For Ti3WO8 (P2/m), the aim is to find the pressure at which the mean nearest-neighbour distance comes to 1.931 Å within 0.001 Å. Calculations with PET-MAD-S 1.6, carried out in UPET, settle the matter. Runs are possible at no settings other than 0, 2.5, 5 and 7.5 GPa, so the question can be answered only to within the spacing of this set.

We begin at 0 GPa, where the calculation gives 1.936 Å.

It is known that pressure usually brings the atoms closer together. With the current value too high, this fixes the side on which the search must continue, and the run with 5 GPa returned 1.925 Å.

A linear estimate from the last two results places the target at about 2.3 GPa, so the next run is made at 2.5 GPa, the closest setting available, and gives 1.931 Å.

The result falls within the tolerance of the target, and the search is complete after three runs.